Calculations with LDA, run in Elk, are made one candidate at a time to find which of 9 crystals of two elements reaches a minimum direct gap of 4.49 eV, within 0.10 eV. The structures used here come from an earlier relaxation with PBE. The table below lists the mean atomic mass of each candidate, which is already known.

```
candidate    structure  mean atomic mass (u)
AlP        zinc blende                    29
AgI           wurtzite                   117
Si3Ge              R3m                    39
ScF3         ReO3 type                    25
GaN           wurtzite                    42
GaP        zinc blende                    50
AlAs       zinc blende                    51
InP        zinc blende                    73
SnC           wurtzite                    65
```

The choice here is guided by earlier results for crystals of two elements: a higher mean atomic mass mostly comes with a smaller minimum direct gap.

1. The search begins with SnC. Its minimum direct gap is 0.81 eV.
2. The value falls short of the target, so the next choice is ScF3, whose mean atomic mass is lower at 25 u. Its result is 6.52 eV.
3. A linear estimate from the last two results places the target near a mean atomic mass of 39 u. The closest remaining candidate is Si3Ge (39 u), which yields 0.93 eV.
4. A linear estimate based on the last two results points to a mean atomic mass of about 30 u, and AlP, the nearest remaining candidate at 29 u, yields 2.86 eV.

No match was found. The expected mean atomic mass lies between 25 u and 29 u, based on the results collected and on the rule that steered the search. None of the candidates not yet tried falls inside this interval. The one that came closest was AlP, with 2.86 eV.